Which of 10 crystals that contain sulfur has a density of 3.98 g/cm³, within 0.30 g/cm³? The density is calculated for one candidate at a time. The calculations use AM05 in Quantum ESPRESSO 7.5.

The table lists the mean atomic mass of each candidate. These values are already known.

| candidate | structure | mean atomic mass (u) |
|---|---|---|
| PbSnS2 | R-3m | 97.5 |
| MgS | rock salt | 28.2 |
| TaMoCS | P3m1 | 80.2 |
| PbS | rock salt | 119.6 |
| Lu2SO2 | P-3m1 | 82.8 |
| Mg2Hg2SeS3 | P3m1 | 78.1 |
| ZnS | wurtzite | 48.7 |
| Li8S3O | Pm-3m | 14.0 |
| AlGaIn2S6 | P-6m2 | 51.9 |
| BaAg2S2 | P-3m1 | 83.4 |

The choice is guided by earlier results. In crystals that contain sulfur, the mean atomic mass and the density mostly rise together. A higher mean atomic mass points to a higher density.

1. First comes Lu2SO2. Its result is 9.35 g/cm³.
2. This lies above the target. A lower mean atomic mass should help. Li8S3O is taken next, with a mean atomic mass of 14.0 u. The result is 1.73 g/cm³.
3. Use a straight line through the two latest results. It suggests a mean atomic mass of about 34.3 u. The nearest candidate left is MgS, at 28.2 u. It gives 2.67 g/cm³.
4. Draw a straight line through the last two results. It reaches the target near a mean atomic mass of 48.0 u. The closest remaining candidate is ZnS, with 48.7 u. Its result is 4.20 g/cm³.

That is close enough to 3.98 g/cm³. So this crystal is the answer. It took four runs.